### Tuning the uniaxial stress of ThSi (P6_3/mmc) by strain along [0001] under uniaxial stress

Calculations with PBEsol in the unnamed code were used to determine at which strain along [0001] under uniaxial stress the uniaxial stress of ThSi (P6_3/mmc) came to 2.169 GPa, within 0.500 GPa. Only the settings -3, -1.5, +1.5 and +3 % were available for the runs.

The first run, at -3 %, gave -5.833 GPa. Because more stretching needs more tensile stress, and the value obtained so far was too low, the appropriate next setting was -1.5 %. It gave -2.748 GPa.

Drawing a straight line through the last two results placed the target near +0.9 %. The closest setting available was +1.5 %, and it gave 2.484 GPa. The search was therefore finished, having reached 2.169 GPa within the tolerance.